This entry records a search among 11 crystals that contain arsenic for one with a transverse speed of sound of 2.127 km/s, within 0.040 km/s. Candidates are calculated one after another with PBE+D3, using SIESTA.

The candidates and their mean nearest-neighbour distance, taken from earlier calculations, are shown below.

| candidate | mean nearest-neighbour distance (Å) |
|---|---|
| AlAs (zinc blende) | 2.48 |
| Al3As2P (Imm2) | 2.41 |
| InAs (zinc blende) | 2.67 |
| ZnGeAs2 (I-42d) | 2.46 |
| AlGaSbAs (P3m1) | 2.54 |
| Ga4As3P (P-43m) | 2.44 |
| GaAs (zinc blende) | 2.49 |
| AlInAs2 (P-4m2) | 2.54 |
| ZnSnAs2 (I-42d) | 2.52 |
| Ga3SbAs2 (I-4m2) | 2.53 |
| Ga2AsP (P-4m2) | 2.42 |

Among crystals that contain arsenic, a larger mean nearest-neighbour distance has mostly gone with a lower transverse speed of sound in earlier results. The search uses this to pick the next candidate. Starting with Ga3SbAs2, the result is 2.626 km/s. This is too high, so a crystal with a larger mean nearest-neighbour distance is tried next: AlGaSbAs, whose mean nearest-neighbour distance is 2.54 Å. It gives 2.722 km/s. Against expectation, the value for AlGaSbAs is further from the target, so the mean nearest-neighbour distance is only part of the picture. As the result is too high, the search moves to a larger mean nearest-neighbour distance, choosing InAs (2.67 Å). This gives 2.154 km/s. InAs meets the target with 2.154 km/s, after three runs.